Among 8 crystals with the fluorite structure, the aim is to find a crystal with a Debye temperature of 445 K, within 20 K. The calculations use PBE in the unnamed plane-wave code and treat one candidate at a time. The following table lists the mean nearest-neighbour distance of each candidate, taken from earlier calculations.

| candidate | mean nearest-neighbour distance (Å) |
|---|---|
| HfO2 | 2.207 |
| NiSi2 | 2.357 |
| CdF2 | 2.374 |
| CoSi2 | 2.320 |
| BaF2 | 2.705 |
| VO2 | 2.056 |
| CrH2 | 1.781 |
| PbF2 | 2.598 |

Since earlier results for crystals with the fluorite structure show that those with a larger mean nearest-neighbour distance mostly have a lower Debye temperature, the mean nearest-neighbour distance of each candidate offered a guide to where its Debye temperature would lie.

CrH2 is calculated first. Its Debye temperature is 799 K. With the value too high, a candidate with a larger mean nearest-neighbour distance follows. CoSi2, whose mean nearest-neighbour distance is 2.320 Å, gives 521 K. The last two results, joined by a straight line, point to a mean nearest-neighbour distance of about 2.467 Å. Running CdF2 (2.374 Å), the nearest remaining, gives 293 K. With the value too low, a candidate with a smaller mean nearest-neighbour distance follows. NiSi2, whose mean nearest-neighbour distance is 2.357 Å, gives 448 K. The crystal therefore meets the condition, and no further candidates need to be checked.